### Which biaxial strain in the (001) plane gives ZnTe (zinc blende) the wanted band gap

For ZnTe (zinc blende), the biaxial strain in the (001) plane giving a band gap of 0.98 eV within 0.01 eV is sought by calculation (PBE, VASP 6.6.1). Available settings for the runs: -1, -0.5, 0, +0.5 and +1 %. No other values can be run.

At 0 % the first run gives 1.07 eV. With the value too high and only one run so far, the next run is at −1 %. It gives 1.09 eV.

Moving the other way, to +0.5 %, gives 1.03 eV. Still short of the target. Next run further on, at +1 %: 0.98 eV. The target was 0.98 eV, and this result is within tolerance. Done.